### Matching a set formation energy within a group of crystals of space group Pmm2 that contain nitrogen

A formation energy of -0.87 eV/atom, within 0.04 eV/atom, is sought among 9 crystals of space group Pmm2 that contain nitrogen. Candidates are calculated one after another with rev-vdW-DF2 in VASP. The volume per atom of every candidate is known from earlier calculations. It is listed in the following table.

```json
[
  {"candidate": "AlB3P2N2", "volume per atom (Å³)": 13.05},
  {"candidate": "B2PN", "volume per atom (Å³)": 12.44},
  {"candidate": "InB3As2N2", "volume per atom (Å³)": 14.55},
  {"candidate": "Al4B4AsN7", "volume per atom (Å³)": 12.59},
  {"candidate": "Al2B2SbN3", "volume per atom (Å³)": 13.19},
  {"candidate": "AlB3As2N2", "volume per atom (Å³)": 13.63},
  {"candidate": "GaBPN", "volume per atom (Å³)": 16.46},
  {"candidate": "Sc3B5N8", "volume per atom (Å³)": 9.92},
  {"candidate": "AlB3Sb2N2", "volume per atom (Å³)": 15.04}
]
```

The search was guided by earlier results for crystals of space group Pmm2 that contain nitrogen. In these, the formation energy is mostly higher where the volume per atom is larger.

Al4B4AsN7 is calculated first. Its formation energy comes out as -0.62 eV/atom.

This is too high. A crystal with a smaller volume per atom is next. This is B2PN, with a volume per atom of 12.44 Å³. It gives -0.28 eV/atom.

The result for B2PN moved away from the target. This goes against the rule of thumb. The volume per atom is not all that counts. The search continues. As the value is too high, I went on to Sc3B5N8, whose volume per atom of 9.92 Å³ is smaller. The calculation gives -0.85 eV/atom.

This crystal is therefore the one sought.